## Searching crystals of four elements for a chosen effective hole mass

We have 16 crystals of four elements and want one whose effective hole mass is 0.430 mₑ, give or take 0.030 mₑ. The effective hole mass is calculated with VASP at the r2SCAN+rVV10 level, one crystal at a time. Earlier calculations give the band gap for every candidate, as shown here.

\begin{tabular}{lrr}
\hline
candidate & structure & band gap (eV) \\
\hline
YSc4GaN6 & Cm & 0.8 \\
ScGe2SbTe5 & P3m1 & 0.4 \\
GeSnTeS & R3m & 0.5 \\
Ga2In2AsP3 & Pm & 0.7 \\
Sc4Te2Se3S & Cm & 0.5 \\
ZrSn2Se3S3 & Cm & 0.6 \\
GeSb2Te2Se2 & R3m & 0.6 \\
TiSnPb2O6 & P4/mmm & 2.2 \\
Ba2TiPbO6 & P4/mmm & 1.2 \\
ZrTiI2N2 & Pmm2 & 0.8 \\
GeBi3SbS7 & P3m1 & 0.8 \\
SnPbSeS & Amm2 & 0.8 \\
Sb4Te2Se3S & Cm & 0.6 \\
GeBi2Sb2Se7 & P3m1 & 0.4 \\
WMoSe3S & P3m1 & 1.0 \\
Sc2TeSeS & Cm & 0.5 \\
\hline
\end{tabular}

We can use earlier results for crystals of four elements here: those with a larger band gap mostly have a larger effective hole mass, so this guides the choice.

First, YSc4GaN6: the calculation gives 0.561 mₑ.

The result is above the target, so the next candidate should have a smaller band gap. We choose ZrSn2Se3S3, with 0.6 eV, and get 0.424 mₑ.

This is close enough, so this crystal is our answer after two runs.